## Finding a target volume per atom among crystals of space group I-4m2

Among 15 crystals of space group I-4m2, one is sought whose volume per atom lies within 0.80 Å³ of 9.69 Å³. Candidates are calculated one after the other, using MACE-MPA-0 in MACE. The mean atomic mass is available for all candidates before the search. The list follows.

```
candidate   mean atomic mass (u)
Mg2Cu3O5                      32
In5Bi2P3                     108
Zn2CuO3                       40
YGa3Pt                        99
In3SbP2                       88
Li2NiAuO4                     42
SrNiAgAs2                     81
LaTaCd2N4                     75
Ga2InB2P5                     43
AlB2PN2                       18
Si2Sn                         58
TiNbSiGeO8                    31
ScGeSbSe4                     79
Sc3Ta2N3O4                    50
CdHg4S5                      108
```

Within crystals of space group I-4m2, the volume per atom is mostly larger where the mean atomic mass is higher. Earlier results show this trend. It guides which candidate comes next.

Starting with In3SbP2 gives 29.56 Å³. This is too high. A crystal with a lower mean atomic mass is next: AlB2PN2, with 18 u. It gives 9.30 Å³. That is close enough to 9.69 Å³. This crystal is the one looked for.